This search looked for the share of Ta replaced by Ti at which TaC (rock salt) had an entropy at 298 K of 20.42 J/(K·mol of atoms), within 0.40 J/(K·mol of atoms). All runs used PBEsol in VASP 6.6.1. Runs were limited to 0, 25, 50, 75 and 100 %, and the answer was sought among these settings only.

A first run was made at 50 %. It gave 16.14 J/(K·mol of atoms). Because the value was too low and one run could not tell the direction, the next run was placed at 75 %. It gave 14.27 J/(K·mol of atoms).

Since the last step had moved away from the target, the next run was at 0 %, on the opposite side. The result was 20.39 J/(K·mol of atoms). This was within the tolerance, and the search ended there.